Which of 10 crystals that contain germanium has a minimum direct gap of 2.42 eV, within 0.09 eV? We calculate the minimum direct gap for one candidate at a time, with rev-vdW-DF2 in Quantum ESPRESSO.

Each candidate comes with a known mean atomic mass, listed below.

```
candidate,mean atomic mass (u)
MgGeO2 (Cmc2_1),32.23
ZnGeO2 (Cm),42.50
GeSb2Te3Se (Pm),111.13
La2GeI2 (R-3m),120.85
GaGe2BiS5 (P3m1),64.92
GeBi2As2I2 (R-3m),127.75
Ge2Sb4Te5Se3 (Cm),107.66
CdGe2Br6 (P-3m1),81.90
Ge4TeSeS2 (Cm),70.15
Ge2SbAsSe5 (P3m1),81.87
```

We draw on earlier results for crystals that contain germanium. In these, a higher mean atomic mass mostly means a smaller minimum direct gap. That steers the choice.

We start with Ge4TeSeS2. The result is 0.91 eV. Too low. MgGeO2 has a lower mean atomic mass, 32.23 u. Its result is 2.42 eV. That matches the target of 2.42 eV, and we stop here after two runs.